## Adjusting the strain along [0001] under uniaxial stress to obtain a target uniaxial stress for CuAg (R-3m)

Calculations with r2SCAN in VASP were used to establish the strain along [0001] under uniaxial stress at which CuAg (R-3m) attained a uniaxial stress of −2.423 GPa, with a tolerance of 0.200 GPa. The grid of settings comprised -1.5, -0.75, +0.75 and +1.5 % only.

A first calculation was made at +1.5 % and gave 2.490 GPa. The run so far had given a value that was too high. The next setting, +0.75 %, was taken on the side indicated because more stretching needs more tensile stress. It yielded 1.298 GPa. From the last two points, a linear estimate put the target at roughly −1.59 %. The closest setting, −1.5 %, was used next and gave −2.452 GPa. The value was within the tolerance, and the search was complete after three runs.